### Which biaxial strain in the (001) plane brings the minimum direct gap of Na5AuSO2 (P4/mmm) to a set value?

Which biaxial strain in the (001) plane gives Na5AuSO2 (P4/mmm) a minimum direct gap of 4.270 eV, to within 0.004 eV? Runs with PBE0@PBE in GPAW settle the question. The crystal structures were relaxed with PBE before these calculations. You can run the calculation only at -2.4, -1.6, -0.8 and 0 %.

The first run, at 0 %, gives 4.248 eV. The first value is too low, and the setting behind it already lies at the edge of the range. The remaining candidates all lie on one side, and -0.8 % comes next. It yields 4.272 eV. The value is within the tolerance, and the search ends after two runs. An interpolation between the runs puts exactly 4.270 eV at about -0.733 %.